The search is among 8 crystals of space group Cm. The target is an effective hole mass of 0.21 mₑ, within 0.05 mₑ. Calculations are made singly, with PBE in Quantum ESPRESSO 7.5.

Earlier calculations give the following values of minimum direct gap for the candidates.

```
candidate	minimum direct gap (eV)
Y2HfTiO7	4.3
ZnCd4HgS6	0.8
Li2CuTeS3I	1.2
Zn4TeSeS2	0.9
Zn3CdO4	0.3
Ga4As3P	0.5
Al4In3As2P5	1.1
HfSiN2O	3.2
```

For crystals of space group Cm, earlier results indicate that minimum direct gap and effective hole mass mostly rise together. The candidates are chosen with this in mind. The first choice is HfSiN2O, with a result of 1.45 mₑ. Too high a value is found. Next comes Zn3CdO4, whose minimum direct gap is smaller, at 0.3 eV. The result is 0.24 mₑ. This crystal is accordingly the one looked for, and no further crystals are examined.